Objective: the strain along [100] under uniaxial stress at which SiSnC2 (P-4m2) has a transverse strain of 0.29 %, to within 0.03 %. Method: PBE as implemented in VASP. Calculations are available only at the following settings: -1.6, -0.8, +0.8 and +1.6 %.

The first setting, -0.8 %, yields 0.15 %. It is known that a crystal that is stretched in one direction usually shrinks across it. As the value so far is too low, the search moves to -1.6 %, which gives 0.29 %. This agrees with the target within the tolerance. The search ends after two runs.